**How the biaxial strain in the (10-10) plane can be chosen to give AlB5N6 (P3m1) a required volume per atom**

In this example we ask at which biaxial strain in the (10-10) plane the volume per atom of AlB5N6 (P3m1) reaches 6.24 Å³, within 0.02 Å³. We answer the question with calculations using PET-MAD-S 1.6 in UPET. Only the settings -3.6, -2.4, -1.2 and 0 % are available for the calculations.

We begin at 0 % and obtain 6.63 Å³. The value so far is too high. We know that stretching a crystal usually gives it more volume, so the next setting to try is -1.2 %. It gives 6.50 Å³. The last two runs define a straight line, which crosses the target at approximately -3.6 %. At the nearest available setting, -3.6 %, we obtain 6.23 Å³. The value agrees with the target of 6.24 Å³ within the tolerance, which concludes the search after three runs.